The biaxial strain in its plane at which NbW2S6 (single layer) reaches a target density of states near the Fermi level

This section looks at the density of states near the Fermi level of NbW2S6 (single layer). We look for the biaxial strain in its plane where it equals 0.37 states/eV per atom, within 0.01 states/eV per atom. All runs use r2SCAN+rVV10 in VASP. Before these calculations, the structures had been relaxed with a different method, PBEsol. Only the following settings are possible for the runs: -2, -1, 0, +1 and +2 %.

We start at 0 %. The result is 0.33 states/eV per atom. This is too low. One run does not show which way to go. So we make a second run at -1 %. It gives 0.37 states/eV per atom. This is within the tolerance of the target, so the search ends.